## Searching crystals that contain tantalum for a target volume per atom

The goal is a crystal with a volume per atom of 13.032 Å³, within 0.300 Å³. The candidates are 10 crystals that contain tantalum. We compute them one after another with PBE in VASP.

For guidance, the known mean atomic mass of each candidate appears below.

\begin{tabular}{lr}
\hline
candidate & mean atomic mass (u) \\
\hline
TiTaNbN3 (P-6m2) & 61 \\
TaBiC2 (P3m1) & 103 \\
Ta2InC (P6\_3/mmc) & 122 \\
Ta3VN4O4 (Cm) & 59 \\
LaTaO4 (P2\_1/c) & 64 \\
TaMn2Si2 (Pbcm) & 69 \\
TaFeO4 (I-4m2) & 50 \\
ZrTaCN (P3m1) & 75 \\
Lu2TaNbSi4O16 (P-4m2) & 41 \\
Sc2TaNbAgAu (Cm) & 111 \\
\hline
\end{tabular}

Earlier results for crystals that contain tantalum show that a higher mean atomic mass mostly goes with a larger volume per atom. This trend guides the choice of candidates.

1. Our first candidate, Lu2TaNbSi4O16, yields 11.021 Å³.
2. The value lies below the target, so we move to a higher mean atomic mass. Ta3VN4O4 has 59 u and gives 13.246 Å³.

It matches 13.032 Å³ within the tolerance. The search ends after two runs.